Selecting from crystals that contain lead by effective hole mass

The task is to find, among 10 crystals that contain lead, a crystal with an effective hole mass of 1.321 mₑ, within 0.050 mₑ. Each candidate is calculated in turn with PBE in the unnamed code.

Here is the band gap of each candidate, as found in earlier calculations.

```
candidate	structure	band gap (eV)
ZrTiPb2O6	Fm-3m	2.4
TiSnPb2O6	P4mm	2.1
Pb6TeSe4S	P-6m2	0.9
CaZr2PbO6	Cmmm	3.0
CdPbS2	P3m1	1.3
PbBrCl	P-42_1m	2.8
PbCl2	rutile	3.1
MgSnPb4Te6	P-3m1	0.6
Sr3Li4PbN4	I-42m	0.7
Pb4Se3S	Pm-3m	0.3
```

We let earlier results for crystals that contain lead guide the choice. In those, the ones with a larger band gap mostly have a larger effective hole mass.

The first candidate is Pb6TeSe4S, with an effective hole mass of 0.381 mₑ. With the result below the target, the next choice is ZrTiPb2O6, which has a larger band gap of 2.4 eV. Its result is 0.490 mₑ. That is too low, so the next candidate should have a larger band gap: PbCl2, with 3.1 eV. It gives 1.349 mₑ. That matches the target of 1.321 mₑ, so this is the crystal we were looking for, found after three runs.